I went looking among 10 crystals that contain aluminium for one with a minimum direct gap of 5.90 eV (tolerance 0.10 eV), running VASP with HSEsol on one candidate after another. All structures had been relaxed with PBEsol first, and I used them as they were.

For guidance I used the known mean atomic mass of each candidate, given in this table.

\begin{tabular}{lr}
\hline
candidate & mean atomic mass (u) \\
\hline
AlB2PN2 (P3m1) & 17.93 \\
YScAlN3 (P3m1) & 33.81 \\
ScAl3In2N6 (P3m1) & 36.63 \\
ScAlN2 (Pm) & 24.99 \\
ScAl2Ga3N6 (P31m) & 32.68 \\
Al2InP2N (P3m1) & 40.79 \\
Al2O3 (R3m) & 20.39 \\
Sc3AlN4 (Cmmm) & 27.23 \\
AlGa7As6P2 (R3) & 64.16 \\
Al3Cu2AgO6 (C2/m) & 34.33 \\
\hline
\end{tabular}

For crystals that contain aluminium, previous results suggest that a higher mean atomic mass tends to mean a smaller minimum direct gap, and I picked candidates accordingly.

I started with Al2InP2N, whose minimum direct gap came out at 0.70 eV. That was too low. I tried Al2O3 next, with a mean atomic mass of 20.39 u, which is lower, and found 5.86 eV. So this is the crystal I was looking for, and I stopped after two runs.